The task is to find the strain along a shortest lattice vector under uniaxial stress at which VSnSe4 (single layer) has a density of states near the Fermi level of 0.479 states/eV per atom. A result within 0.001 states/eV per atom counts. We use PBE in VASP. All structures had already been relaxed with PBEsol. The calculations here used those structures. Our choice is limited to -2, -1, 0, +1 and +2 %. Any other setting is outside what we can compute.

We begin with a run at 0 %. It returns 0.476 states/eV per atom. Too low. We need a second point to see which way the value moves. At +2 % it is 0.486 states/eV per atom. Draw a straight line through the last two runs. It reaches the target at about +0.6 %. The nearest available setting is +1 %. It gives 0.479 states/eV per atom. That meets the tolerance. No further runs are needed.